For AlGaAsP (Pmm2), the biaxial strain in the (001) plane is sought at which the band gap equals 0.821 eV to within 0.010 eV. The calculations employ LDA and were run in FLEUR. Prior to these calculations, the crystal structures had been relaxed with PBEsol. It should be noted that results can be obtained only at -3, -2, -1 and 0 %.

The initial run was made at 0 % and produced 1.120 eV.
The first run used the setting at one end of the range, and its value came out too high. That leaves only the settings on one side, so −1 % is tried next. It gives 1.024 eV.
A linear estimate from the last two results places the target at about −3.1 %. The run was made at −3 %, the closest setting available, and yielded 0.822 eV.
The tolerance is met, and the search is accordingly closed.